### Selecting a candidate by volume per atom from crystals of space group R3m

To find which of 11 crystals of space group R3m reaches a volume per atom of 11.706 Å³ (within 0.700 Å³), candidates were run one by one with LDA in CP2K. Listed below is the mean atomic mass of each candidate, known in advance.

```
candidate    mean atomic mass (u)
GaS                          50.9
GaTe                         98.7
ScZnGaO4                     34.9
Al7AsP6                      32.1
SnAs2Te2Se2                  97.4
GaSe                         74.3
AlBAsN                       31.7
Si5GeC4                      26.1
YInTeSe                     102.6
In2SeS                       85.2
Bi3SbSe6                    122.3
```

Within crystals of space group R3m, the mean atomic mass and the volume per atom have tended to rise together: those with a higher mean atomic mass mostly have a larger volume per atom. This informs the choice. The first candidate is In2SeS, and its volume per atom comes out as 26.625 Å³. Next, Si5GeC4, picked for its lower mean atomic mass of 26.1 u because the last value was too high. It returns 12.038 Å³. Since this crystal fits, the search stops after two runs.